Task: among 13 point defects in crystals that contain silicon, find one with a substitution energy of 2.347 eV, within 0.200 eV. Method: SevenNet-l3i5. Program: SevenNet. One candidate per run.

Table: change in volume per atom for each candidate, from earlier calculations.

| candidate | crystal structure | defect | change in volume (%) |
|---|---|---|---|
| Ca2SiCO6 | R32 | Lu-doped, cell of 40 atoms | −1.40 |
| ZrSiO4 | I4_1/a | S-doped, cell of 24 atoms | 4.77 |
| W2MoSi6 | C2/m | Bi-doped, cell of 45 atoms | 2.28 |
| Ni2Si3 | P6_3/mmc | Co-doped, cell of 30 atoms | −0.12 |
| Si5C | P3m1 | Co-doped, cell of 24 atoms | −1.78 |
| CrSi2 | P6_222 | Re-doped, cell of 27 atoms | 1.68 |
| Si4GeSnC4 | Cm | P-doped, cell of 30 atoms | −0.50 |
| Si2GeSnC2 | P3m1 | N-doped, cell of 36 atoms | −0.06 |
| ScCuSi | P-62m | Hf-doped, cell of 27 atoms | −0.25 |
| Si14GeC | P-42m | P-doped, cell of 32 atoms | −0.15 |
| Si3Ge4Sn | P-43m | Ga-doped, cell of 32 atoms | −1.24 |
| RuSi | CsCl type | Sb-doped, cell of 32 atoms | 1.99 |
| Si7Ge3 | Imm2 | Al-doped, cell of 30 atoms | 0.80 |

Among point defects in crystals that contain silicon, a larger change in volume per atom mostly goes with a higher substitution energy, according to earlier results. We use this to choose the next candidate.

The search starts with N-doped Si2GeSnC2. Result: −1.121 eV. Too low. So the next candidate has a larger change in volume per atom. This is Bi-doped W2MoSi6, at 2.28 %. Result: 4.032 eV. A straight line through the last two results puts the target at a change in volume per atom of about 1.51 %. Closest among those left is Re-doped CrSi2 (1.68 %), which gives 0.385 eV. A straight line through the last two results puts the target at a change in volume per atom of about 2.00 %. Of the candidates left, Sb-doped RuSi comes nearest with 1.99 %, and it gives 2.398 eV. The run for Sb-doped RuSi gives 2.398 eV. The target is met. Total: four runs.